The change in volume per atom of tellurium-doped crystals that contain nitrogen and a search for a set value

Which of 13 tellurium-doped crystals that contain nitrogen has a change in volume per atom of 3.357 %, within 0.100 %? We calculate the change in volume per atom for one candidate at a time, using PBEsol in the unnamed plane-wave code. We already have the distance to the site's neighbours for each candidate from earlier calculations. Here they are.

\begin{tabular}{lrrr}
\hline
candidate & crystal structure & defect & mean distance to neighbours (Å) \\
\hline
In3AsPN & P3m1 & Te-doped, cell of 54 atoms & 2.787 \\
Al5GaAs3N3 & P3m1 & Te-doped, cell of 48 atoms & 2.587 \\
Ga2PN & P3m1 & Te-doped, cell of 36 atoms & 2.543 \\
Th2BrN2Cl & P2\_1/m & Te-doped, cell of 24 atoms & 3.564 \\
Hf3N4 & I-43d & Te-doped, cell of 56 atoms & 2.373 \\
GaN & wurtzite & Te-doped, cell of 36 atoms & 2.246 \\
Si3N4 & P31c & Te-doped, cell of 28 atoms & 2.064 \\
Al4Ga2P3N3 & P3m1 & Te-doped, cell of 48 atoms & 2.555 \\
In8As5N3 & I-4m2 & Te-doped, cell of 32 atoms & 2.774 \\
AgCSN & C2/c & Te-doped, cell of 32 atoms & 2.027 \\
PtN2 & Pa-3 & Te-doped, cell of 24 atoms & 2.242 \\
Ge3N4 & P6\_3/m & Te-doped, cell of 28 atoms & 2.104 \\
AlN & zinc blende & Te-doped, cell of 54 atoms & 2.190 \\
\hline
\end{tabular}

I used a trend from earlier results for tellurium-doped crystals that contain nitrogen. In these, a larger distance to the site's neighbours mostly comes with a smaller change in volume per atom.

1. The search begins with Te-doped Al4Ga2P3N3. Its change in volume per atom is 1.846 %.
2. That value is too low. We move to a smaller distance to the site's neighbours and take Te-doped Ge3N4, whose distance to the site's neighbours is 2.104 Å. The result is 1.180 %.
3. With Te-doped Ge3N4, we got further from the target. This does not fit the rule of thumb. The distance to the site's neighbours is only part of the story. The search continues. Since the result is too low, we look for a smaller distance to the site's neighbours. Te-doped AgCSN has 2.027 Å. Its result is 3.316 %.

That matches the target of 3.357 % within the tolerance. The search ends with this crystal.